The target here is a band gap of 2.60 eV for Sc2GeO5 (C2/c), accepted within 0.05 eV. Runs at different values of the share of Sc replaced by Ga are calculated with PBEsol in VASP until one meets it. No run can be made at settings other than 0, 33.3, 41.7, 91.7 and 100 %.

The starting point is 41.7 %, and the result there is 3.26 eV. The value is too high. Since one run alone does not tell which direction lowers it, a second run follows at 0 %, giving 4.22 eV.

A linear estimate from the last two results places the target near 70.4 %. The next run is therefore at 91.7 %, the closest setting available, and it gives 2.70 eV. From the last two runs, a linear estimate puts the target at about 97.7 %. The run is made at 100 %, the nearest available setting, and gives 2.58 eV. This result is within the tolerance, so the search ends here.